**Finding the biaxial strain in the (010) plane that gives Cu2SiS3 (Cmc2_1) a chosen volume per atom**

At which biaxial strain in the (010) plane does the volume per atom of Cu2SiS3 (Cmc2_1) reach 17.535 Å³, within 0.020 Å³? We answer this with PBEsol calculations in VASP. The setting must come from the list 0, +0.75, +1.5 and +2.25 %, as these are the only values at which a run is possible.

The search opens with a run at +0.75 %. It yields 17.240 Å³. So far the value is too low. Given that stretching a crystal usually gives it more volume, the search turns to +1.5 %, where the calculation yields 17.387 Å³. The last two runs, joined by a straight line, point to roughly +2.26 %. We choose +2.25 %, the nearest available setting, and find 17.539 Å³. This meets the target 17.535 Å³ within the tolerance and ends the search after three runs.

The following table lists every run described above, in the order in which it was made.

| strain (%) | volume per atom (Å³) |
|---|---|
| 0.75 | 17.240 |
| 1.5 | 17.387 |
| 2.25 | 17.539 |